Which share of Zn replaced by Cd gives MgZnSeS (R3m) a volume per atom of 25.25 Å³, within 0.20 Å³? This is determined with PBE in VASP 6.6.1. Runs are possible only at the following settings: 0, 33.3, 66.7 and 100 %.

At 33.3 % the result is 24.30 Å³.

Too low, with no direction known from one run. A second run at 100 % yields 26.40 Å³.

A straight line through the last two runs reaches the target at about 63 %. The nearest available setting, 66.7 %, gives 25.31 Å³.

The result is within the tolerance, and the search stops.